Looking through crystals of space group Pmm2 that contain sulfur for a set value of minimum optical phonon frequency

We have 16 crystals of space group Pmm2 that contain sulfur and want the one whose minimum optical phonon frequency is 92.92 cm⁻¹, give or take 3.00 cm⁻¹. Using PET-OMat-S in UPET, we compute the minimum optical phonon frequency candidate by candidate.

From earlier calculations we already know the bulk modulus of each candidate:

\begin{tabular}{lr}
\hline
candidate & bulk modulus (GPa) \\
\hline
ScCuTeS & 35.0 \\
NiPdS2 & 97.3 \\
MgCdSeS & 48.8 \\
BaTiH2S2 & 73.6 \\
Mg3HgTe3S & 36.2 \\
Cd2Hg2Te2SeS & 39.3 \\
CaCdSeS & 40.8 \\
Mg3HgSe2S2 & 48.3 \\
Sr2InSbS6 & 39.3 \\
Cd3HgSe2S2 & 47.6 \\
MgMnSeS & 50.9 \\
CdHgSeS & 46.5 \\
MgCuSeS & 59.8 \\
Mg2Hg2Te3S & 36.3 \\
Mg2Cd2Te3S & 37.3 \\
MnPdS2 & 54.2 \\
\hline
\end{tabular}

We can use a trend from earlier results. For crystals of space group Pmm2 that contain sulfur, the minimum optical phonon frequency is mostly higher where the bulk modulus is higher. Our first calculation, for MgCdSeS, gives 63.86 cm⁻¹. Too low, so we move to a higher bulk modulus and try BaTiH2S2 (73.6 GPa), which gives 93.24 cm⁻¹. So this is the crystal we wanted, and the search ends here.